Determination of the share of Pb replaced by Sn that gave PbSe (rock salt) the wanted density

The task was to find the share of Pb replaced by Sn at which the density of PbSe (rock salt) reached 7.986 g/cm³, within 0.100 g/cm³. This was determined with r2SCAN calculations in the unnamed plane-wave code. The available runs covered 0, 25, 50, 75 and 100 %, and nothing in between or beyond.

The starting point was 100 %. The result was 6.052 g/cm³. The search started from an end setting, where the value was found to be too low. This left settings on one side only. 75 % followed and yielded 6.571 g/cm³.

A straight-line estimate through the last two results gave roughly 7 %. Rounded to the nearest available setting, 0 %, this yielded 8.049 g/cm³. This was within the tolerance, and the search ended after three runs.